CuPtSn2 (P-3m1): finding the biaxial strain in the (0001) plane that gives the wanted density

The task: find the biaxial strain in the (0001) plane at which CuPtSn2 (P-3m1) has a density of 10.720 g/cm³, within 0.020 g/cm³. We use LDA in VASP 6.6.1 for each run. The calculations can be done at -1, 0, +1 and +2 %. No other settings are available.

Our first setting is 0 %. It gives 10.970 g/cm³. The last value was too high. Since stretching a crystal usually lowers its density, the right move is toward +1 %. The result there is 10.843 g/cm³. The linear estimate from the last two runs is about +2.0 %. The nearest setting is +2 %. There we get 10.714 g/cm³. The search ends here, after three runs, since this result meets the target within the tolerance.

All the runs above are gathered in the next table. The order is the order in which they were run.

```
strain (%)  density (g/cm³)
0                    10.970
1                    10.843
2                    10.714
```